We want to find, among 8 crystals of space group I4_1/amd, one with a maximum zone-centre phonon frequency without LO shift of 108 cm⁻¹, give or take 20 cm⁻¹. I calculate the maximum zone-centre phonon frequency without LO shift with r2SCAN in VASP for one candidate after the other.

The table below lists the mean nearest-neighbour distance for each candidate, taken from earlier calculations.

```
candidate  mean nearest-neighbour distance (Å)
TiO2                                    1.9375
ThGa2                                   2.7032
LuInN2                                  2.3199
YInN2                                   2.3134
YPO4                                    1.6668
In                                      3.0761
HfO2                                    2.0505
Si                                      2.4950
```

For crystals of space group I4_1/amd, earlier results suggest that the mean nearest-neighbour distance and the maximum zone-centre phonon frequency without LO shift mostly move in opposite directions: a larger mean nearest-neighbour distance tends to mean a lower maximum zone-centre phonon frequency without LO shift. I chose the candidates with this in mind.

The first candidate was YPO4, with a maximum zone-centre phonon frequency without LO shift of 1040 cm⁻¹. Since the result is above the target, I moved to a larger mean nearest-neighbour distance and took In (3.0761 Å), which gave 113 cm⁻¹. That matches the target of 108 cm⁻¹ within the tolerance, so this is the crystal I was looking for. It took two runs to find it.